## Finding the biaxial strain in the (001) plane that gives ZrPtSi (Pnma) a chosen mean nearest-neighbour distance

Using PBEsol in VASP, I searched for the biaxial strain in the (001) plane at which ZrPtSi (Pnma) has a mean nearest-neighbour distance of 2.569 Å, with a tolerance of 0.001 Å. Because the available runs cover just 0, +0.75, +1.5 and +2.25 %, the question can only be answered to the resolution of these settings.

At 0 %, the first calculation gives 2.563 Å. It is known that stretching a crystal usually moves its atoms apart. As the result up to this point was too low, this pointed towards +1.5 %, which gave 2.574 Å.

A linear estimate based on the last two runs gives about +0.82 %. The nearest available setting is +0.75 %, and there the result is 2.569 Å. This is within the tolerance: +0.75 % gives 2.569 Å, so three runs were enough to reach 2.569 Å.